### Progress report: strain along [1-100] under uniaxial stress and the transverse strain of SnSeS (R3m)

I am looking for the strain along [1-100] under uniaxial stress at which the transverse strain of SnSeS (R3m) comes to 0.18 % (within 0.04 %), using PBEsol in VASP. My runs are restricted to -1.6, -0.8, +0.8 and +1.6 %.

I started at +0.8 %, which gives -0.18 %. The value so far was too low. Since a crystal that is stretched in one direction usually shrinks across it, I moved to -0.8 %, on the side this points to, and obtained 0.19 %. That is close enough to the target of 0.18 %, and the search ends here. An interpolation between the runs places the setting for exactly 0.18 % near -0.757 %.